### Control of the mean nearest-neighbour distance of Ga4In2AsP5 (Cm) by strain along [100] under uniaxial stress

The target is a mean nearest-neighbour distance of 2.388 Å ± 0.002 Å for Ga4In2AsP5 (Cm). The required strain along [100] under uniaxial stress is found from PBEsol runs in VASP. Calculations are available only at -3.6, -2.4, -1.2 and 0 %.

The first run, at −3.6 %, gives 2.376 Å. The result so far is too low. Given that stretching a crystal usually moves its atoms apart, −2.4 % is run next and yields 2.383 Å. A straight line through the last two runs reaches the target at about −1.5 %. The nearest available setting, −1.2 %, gives 2.391 Å. No available setting reaches the target of 2.388 Å within tolerance. The results for the neighbours −2.4 % and −1.2 % lie on either side, with −1.2 % closest at 2.391 Å. A straight line between them meets the target at about −1.7 %.

The table below lists every run in chronological order.

| strain (%) | mean nearest-neighbour distance (Å) |
|---|---|
| −3.6 | 2.376 |
| −2.4 | 2.383 |
| −1.2 | 2.391 |